### Finding the pressure that gives MgZnO2 (P3m1) the wanted density

This section looks for the pressure that brings the density of MgZnO2 (P3m1) to 4.50 g/cm³ within 0.03 g/cm³. Each run is a PBE calculation in VASP 6.6.1. The settings we are able to run are 0, 5, 10 and 15 GPa, and no others.

At 0 GPa, our first calculation gives 4.11 g/cm³. It helps to remember that pressure raises the density. Our value is too low, so 10 GPa is the next setting on the right side, and it gives 4.42 g/cm³. The direction was right but the step was too small. Going on to 15 GPa, we get 4.55 g/cm³. Here the search runs out of settings. 4.50 g/cm³ lies between what 10 GPa and 15 GPa give, but both results are outside the tolerance. The nearer one comes from 15 GPa, with 4.55 g/cm³. A straight line between the two results suggests about 13.1 GPa as the setting that would reach the target.